This part asks at which biaxial strain in the (010) plane the density of NbW2Mo (Cmm2) comes to 14.270 g/cm³, with a tolerance of 0.030 g/cm³. To answer this, calculations were run with PET-MAD-S 1.6 in UPET. No settings other than -3, -2, -1 and 0 % can be used in the calculations.

At 0 %, the first calculation gives 14.097 g/cm³. At this stage the value is too low. Since stretching a crystal usually lowers its density, the search moved to -2 %, and the calculation there gave 14.451 g/cm³. The last two results suggest, using a straight line, that the target lies at about -1.0 %. The run at -1 %, the nearest available setting, gives 14.273 g/cm³. The result is within the tolerance, so the search is complete after three runs.